## Locating the biaxial strain in the (001) plane that sets the volume per atom of LaSe (rock salt)

We searched for the biaxial strain in the (001) plane at which the volume per atom of LaSe (rock salt) equals 28.979 Å³ to within 0.040 Å³. All runs used PBE as implemented in Quantum ESPRESSO 7.5. Runs can be performed at 0, +0.5, +1 and +1.5 %, and at no other setting.

The starting point was 0 %, which gave 28.451 Å³. So far the result is too low. It is known that stretching a crystal usually gives it more volume. The search therefore moves to +0.5 %. There the value is 28.705 Å³. Drawing a straight line through the last two results gives about +1.04 % for the target. The closest setting available, +1 %, gave 28.960 Å³. This meets the tolerance. In total, the search required three runs.